The maximum zone-centre phonon frequency without LO shift of ZrCdSeC (P3m1) should come to 666.64 cm⁻¹ (tolerance 1.00 cm⁻¹). The strain along [0001] under uniaxial stress is varied, and each setting is calculated with SevenNet-l3i5 in SevenNet. The available settings are -2, -1, 0, +1 and +2 %, and no others can be run.

First run at +1 %: 652.14 cm⁻¹. With the value below target, the next run goes to 0 % to see the trend. It gives 657.56 cm⁻¹.

Straight-line estimate: −1.7 %. The run at −2 %, nearest to it, yields 666.46 cm⁻¹. Target reached, and the search ends after three runs.